Looking for the strain along [001] under uniaxial stress that puts the uniaxial stress of RuSnPb2O6 (I4/m) at 1.571 GPa to within 0.300 GPa, using PBEsol calculations in VASP 6.6.1. The available settings are limited to -1.6, -0.8, +0.8 and +1.6 %, and the answer must be sought among these.

At +1.6 % the first run comes out at 2.986 GPa. +0.8 % is the next setting to try, since the current value is too high and more stretching needs more tensile stress. It comes out at 1.551 GPa.

Close enough to 1.571 GPa, so we're done. If we interpolate between the runs, the exact value of 1.571 GPa falls at about +0.811 %.